**Biaxial strain in the (0001) plane and the volume per atom of LaGa2Pt3 (P6/mmm)**

This section determines the biaxial strain in the (0001) plane at which the volume per atom of LaGa2Pt3 (P6/mmm) reaches 18.85 Å³, within 0.04 Å³, using r2SCAN+rVV10 calculations in VASP 6.6.1. Calculations are available only at the settings 0, +1, +2 and +3 %.

The search begins at 0 %, where the result is 18.15 Å³. The value obtained so far is too low. Since stretching a crystal usually gives it more volume, the next run uses +2 %, which gives 18.63 Å³. A linear estimate from the last two results places the target near +2.9 %. The closest setting available, +3 %, yields 18.87 Å³. This satisfies the tolerance, which concludes the search.